Find the biaxial strain in the (0001) plane for which the density of GaAlN2 (P3m1) is 4.687 g/cm³, to within 0.010 g/cm³. The density comes from PBEsol calculations in VASP. The available settings are -1.6, -0.8, 0, +0.8 and +1.6 %. There are no runs at any other setting.

The first run is at +1.6 % and gives 4.636 g/cm³. Current value: too low. The physics says that stretching a crystal usually lowers its density, so the next setting is +0.8 %, and it yields 4.689 g/cm³. That is close enough to 4.687 g/cm³, within the tolerance, so the search ends after two runs. Exactly 4.687 g/cm³ lies at about +0.830 %, interpolated between runs.